Using the unnamed code with r2SCAN+D3(BJ), we searched for the biaxial strain in the (001) plane that brought the density of Sb2S3 (Pnma) to 4.497 g/cm³, within a tolerance of 0.010 g/cm³. Only the settings 0, +1.5, +3 and +4.5 % were available for the calculations.

The search began at 0 %, which gave 4.584 g/cm³.

The value obtained so far was too high. Since stretching a crystal usually lowers its density, the search moved to +1.5 %, which gave 4.503 g/cm³.

This value fell within the tolerance, so the search was concluded after two runs.